For 10 crystals that contain zirconium, the question is which one reaches a minimum direct gap of 3.935 eV within 0.080 eV. One candidate after another is calculated with PBE, using VASP 6.6.1. Each candidate's formation energy, from earlier calculations, appears in the table below.

```
candidate   structure  formation energy (eV/atom)
ZrHfTiSiO8      I-4m2                       −3.18
Zr2HfTiS8        C2/m                       −1.47
ZrHfO4           Cmmm                       −3.48
CaZr2PbO6       I-42m                       −2.88
Sr2ZrHfO6        C2/m                       −3.36
Zr3GeO8          Amm2                       −2.87
ZrSiN2O            Cc                       −1.81
ZrSnO4           P2_1                       −2.26
ZrHfPb2O6        I4mm                       −2.54
Zr2Pt2SiGe        R3m                       −1.02
```

Earlier results for crystals that contain zirconium show that those with a higher formation energy mostly have a smaller minimum direct gap, and this guides the choice.

Calculation begins with ZrSnO4, which gives 2.941 eV.

Too low a result leads to CaZr2PbO6, a candidate with a lower formation energy (−2.88 eV/atom). The calculation gives 3.329 eV.

A lower formation energy is needed after this low result, and Sr2ZrHfO6, at −3.36 eV/atom, is calculated next, giving 3.886 eV.

With this value inside the tolerance, the search is complete after three runs.